The search covers 9 crystals that contain aluminium, looking for a density of states near the Fermi level of 0.658 states/eV per atom within 0.030 states/eV per atom. I calculated the density of states near the Fermi level for one candidate at a time, with AM05 in ABINIT.

For each candidate, the mean atomic mass is already known, as listed below.

| candidate | structure | mean atomic mass (u) |
|---|---|---|
| TiAl | CsCl type | 37.4 |
| TiAl | P4/mmm | 37.4 |
| AlW | WC type | 105.4 |
| NbAl | WC type | 59.9 |
| AlAg | R-3m | 67.4 |
| TiAl | R-3m | 37.4 |
| AlAg | CsCl type | 67.4 |
| AlNi | CsCl type | 42.8 |
| TaAl | WC type | 104.0 |

For crystals that contain aluminium, earlier results suggest a trend: the mean atomic mass and the density of states near the Fermi level tend to move in opposite directions, so those with a higher mean atomic mass mostly have a lower density of states near the Fermi level. This guides which one to pick. The first candidate is TiAl (P4/mmm), and its density of states near the Fermi level comes out at 0.904 states/eV per atom. The result is above the target. I therefore moved to a crystal with a higher mean atomic mass, namely NbAl (59.9 u), which gives 0.677 states/eV per atom. This crystal is the answer, since its result is within the tolerance of the target.